Calculations with PBEsol in the unnamed code were made, one candidate at a time, to find which of 15 crystals of space group R3m had a maximum zone-centre phonon frequency without LO shift of 521 cm⁻¹ within 30 cm⁻¹.

Earlier calculations had already given the mean nearest-neighbour distance of every candidate. These values are listed below.

```
candidate   mean nearest-neighbour distance (Å)
Cd5Te4Se                                  2.755
Si2C3                                     1.732
Ta2AlC                                    2.331
In7Sb2As4P                                2.642
InSbAsN                                   2.365
MgCdTe2                                   2.794
Al4CdAs4Te                                2.495
In4SbAs2P                                 2.627
Zn5Se2S3                                  2.340
Al3GaInSb5                                2.672
ZrTaNbVC4                                 2.190
Al2InB2N5                                 1.715
Zn5Cd2Se7                                 2.464
Rb4CdAsP                                  3.009
TiNbC                                     2.119
```

The choice was guided by earlier results for crystals of space group R3m, in which a larger mean nearest-neighbour distance mostly went with a lower maximum zone-centre phonon frequency without LO shift.

Si2C3 came first and gave a maximum zone-centre phonon frequency without LO shift of 1107 cm⁻¹.

Being too high, the result pointed to a larger mean nearest-neighbour distance. Zn5Cd2Se7 (2.464 Å) was calculated next and gave 238 cm⁻¹.

Drawing a straight line through the last two results gave a mean nearest-neighbour distance of about 2.226 Å. ZrTaNbVC4, at 2.190 Å, was closest among those left and gave 687 cm⁻¹.

By a straight line through the last two points, the target lay at a mean nearest-neighbour distance of about 2.291 Å. Among the remaining candidates Ta2AlC was nearest (2.331 Å) and gave 679 cm⁻¹.

Too high, so the search moved to a larger mean nearest-neighbour distance, choosing InSbAsN at 2.365 Å. It gave 518 cm⁻¹.

This crystal met the target within the tolerance, so the search ended here.